We ask at which share of Cd replaced by Zn the longitudinal speed of sound of CdTe (zinc blende) reaches 3.157 km/s, within 0.030 km/s. We answer this with bond-order calculations in LAMMPS. Calculations are available only at 0, 25, 50, 75 and 100 %.

The initial setting is 100 %. It yields 3.842 km/s.

The first run used a setting at one end of the range and gave a value that is too high. Only settings on one side remain. The next run therefore uses 50 %, which gives 3.512 km/s.

We are moving in the right direction. The step was too small, so we try 25 %. The result is 3.298 km/s.

Fitting a straight line to the last two points gives roughly 9 %. The nearest setting we can use is 0 %. It returns 3.150 km/s.

With this result inside the tolerance, the search stops.